We look among 12 films that contain nickel for one with an electron affinity of 2.6 eV, within 0.2 eV. The candidates are calculated one after the other with PBEsol, using the unnamed code.

Previous calculations provide the mean nearest-neighbour distance of each candidate, and the table below gathers them together.

| candidate | crystal structure | film | mean nearest-neighbour distance (Å) |
|---|---|---|---|
| MnNiF6(11-20) | R-3 | 4.9 Å | 1.793 |
| NiP2(001) | Pa-3 | 5.4 Å | 2.134 |
| Na2LiNi3O6(001) | P-1 | 6.2 Å | 1.966 |
| SrNiO2(001) | Cmcm | 7.4 Å | 2.001 |
| BaY2NiO5(100) | Immm | 3.7 Å | 2.149 |
| SrNiO3(10-10) | P6_3mc | 4.6 Å | 1.990 |
| MgNiO3(0001) | R-3 | 18.0 Å | 1.883 |
| BaNiO3(11-20) | P6_3mc | 11.2 Å | 2.015 |
| BaNiF6(11-20) | R-3m | 3.7 Å | 1.901 |
| NiWO4(010) | P2/c | 16.9 Å | 1.854 |
| TiNiO3(0001) | R-3 | 9.0 Å | 1.869 |
| Ti2Ni2SiGe(110) | – | 8 Å, Si at the surface | 2.342 |

Among films that contain nickel, a larger mean nearest-neighbour distance has mostly gone together with a smaller electron affinity in earlier results, and this is used to choose among the candidates.

First, MgNiO3(0001) is calculated, giving 6.4 eV. As the result lies above the target, the next choice is BaY2NiO5(100), with a larger mean nearest-neighbour distance of 2.149 Å. It gives 2.6 eV. Since this agrees with 2.6 eV, the crystal sought has been found, after two runs.